# On the share of Mo replaced by Nb needed for a given lattice parameter a in Mo (bcc)

The question here is the share of Mo replaced by Nb at which Mo (bcc) attains a lattice parameter a of 3.16 Å, within 0.01 Å, and it is answered by calculations with PBEsol in Quantum ESPRESSO. Runs could be performed at 0, 25, 50, 75 and 100 % and at no other settings.

The first run, at 100 %, gives 3.27 Å. With the first run placed at the extreme end of the range and its result too high, the search could only move in one direction. 50 % was therefore tried next, giving 3.19 Å. On a straight line through the two latest results, the target falls at about 31 %, and the run at 25 %, the nearest available setting, gives 3.16 Å. Since this is within the tolerance of the target value, the search was complete after three runs.